We search 12 crystals that contain carbon for one with a shear modulus of 89.63 GPa, give or take 4.00 GPa, running PET-MAD-S 1.6 in UPET for one candidate at a time.

Earlier calculations supply the formation energy of the candidates. They appear in the following table.

\begin{tabular}{lrr}
\hline
candidate & structure & formation energy (eV/atom) \\
\hline
HfTa3C2 & C2/m & -0.7261 \\
Hf5TiC6 & C2/m & -1.0962 \\
HfTa3C4 & P4/mmm & -0.8323 \\
RuWC2 & P3m1 & 0.4679 \\
Hf2Ta2NbC5 & Imm2 & -0.9049 \\
WMoC & P2\_12\_12 & -0.1017 \\
TiNb3WC5 & R3m & -0.5996 \\
TiWC & P3m1 & -0.5757 \\
HfTaNbC3 & Imm2 & -0.8720 \\
Si7SnC8 & P3m1 & -0.1216 \\
TaSi5C6 & P3m1 & -0.2267 \\
Si14GeC & P-42m & 0.0780 \\
\hline
\end{tabular}

Within crystals that contain carbon, earlier results show that a higher formation energy mostly means a lower shear modulus. The search relies on this rule for these crystals only. Starting candidate HfTaNbC3. Result: 168.04 GPa. Too high. We pick Si7SnC8 with a higher formation energy of -0.1216 eV/atom and obtain 155.69 GPa. Above target, so a higher formation energy is next: RuWC2 (0.4679 eV/atom) gives 16.51 GPa. A straight line through the last two results puts the target at a formation energy of about 0.1582 eV/atom. Of the candidates left, Si14GeC comes nearest (0.0780 eV/atom) and gives 63.04 GPa. We fit a straight line to the last two results and find a formation energy of about -0.1448 eV/atom. Among the rest, WMoC (-0.1017 eV/atom) is nearest. It gives 112.21 GPa. End of search: five runs give no match. Going by the rule and the results, the wanted crystal needs a formation energy from -0.1017 eV/atom to 0.0780 eV/atom. The remaining candidates all lie outside that window, and WMoC comes closest with 112.21 GPa.